We determine the share of I replaced by Br at which the volume per atom of ThPbI6 (P-31c) reaches 45.216 Å³ to within 0.400 Å³, using r2SCAN calculations in the unnamed plane-wave code. Runs are available exclusively at 0, 16.7, 66.7, 91.7 and 100 %, and no intermediate settings were examined.

The first calculation, at 91.7 %, gives 38.252 Å³. With the result too low and only one point available, the trend cannot be inferred, so we also calculate at 66.7 %, obtaining 40.596 Å³. A linear estimate based on the last two runs places the target near 17.4 %. The closest setting available is 16.7 %, which yields 45.043 Å³. The target is reproduced within the tolerance, and the search terminates at this point.